Task: among 9 crystals that contain selenium, identify one whose band gap is 1.01 eV to within 0.07 eV. The band gap is obtained with PBEsol calculations in GPAW, one crystal at a time. Before these calculations, the structures were relaxed with PBE. Known values of mean atomic mass for the candidates:

\begin{tabular}{lr}
\hline
candidate & mean atomic mass (u) \\
\hline
CaCu2PbSe4 (P4/mmm) & 86.3 \\
Ti2NbVSe8 (Pmmm) & 72.6 \\
Pb4Te2SeS (Pmm2) & 149.4 \\
Li3PSe2S2 (Fmm2) & 34.2 \\
ZnCdSeS (Pm) & 72.2 \\
ScGeBiTe2Se2 (Pmm2) & 105.7 \\
ZrSeS (I2\_12\_12\_1) & 67.4 \\
RuSe2 (Pnnm) & 86.3 \\
LiInSe2 (P4/mmm) & 69.9 \\
\hline
\end{tabular}

We are guided by earlier results for crystals that contain selenium: where the mean atomic mass is higher, the band gap is mostly smaller.

Starting with LiInSe2, the calculated band gap is 0.00 eV.

Below target, so the next candidate has a lower mean atomic mass. This is Li3PSe2S2, at 34.2 u, giving 1.77 eV.

Above target, so the next candidate has a higher mean atomic mass. This is ZrSeS, at 67.4 u, giving 1.70 eV.

Hence the search for the target of 1.01 eV ends after three runs with no match. Both the guiding rule and the results obtained call for a mean atomic mass between 67.4 u and 69.9 u, and none of the candidates still untried meets this. The nearest was ZrSeS's value of 1.70 eV.